**Setting the mean nearest-neighbour distance of SiC (single layer) by varying the share of Si replaced by Ge**

Sought: the share of Si replaced by Ge that brings the mean nearest-neighbour distance of SiC (single layer) to 1.835 Å, within 0.002 Å. Each run uses GFN1-xTB in tblite 0.8.0. Runs are restricted to 0, 25, 50, 75 and 100 %, and the search is confined to these settings.

The first run, at 75 %, gives 1.857 Å.

That is too high, and one run does not show which way to go, so a second run follows at 25 %. It gives 1.840 Å.

The last two runs, joined by a straight line, point to about 10 %. At 0 %, the nearest available setting, the result is 1.836 Å.

Since the result is within the tolerance, the search ends.